The aim is to find the biaxial strain in the (0001) plane that brings the minimum direct gap of SiO2 (P6_222) to 5.727 eV within 0.005 eV. We calculate this with PW91 in Quantum ESPRESSO. A relaxation with PBE provides the crystal structures used here. We compute this quantity only at -2, -1, 0, +1 and +2 %.

We start at 0 % and obtain 5.802 eV. The value exceeds the target. Since one run does not reveal the direction, we calculate a second point at −2 % and obtain 5.730 eV. This result lies within the tolerance, and the search ends.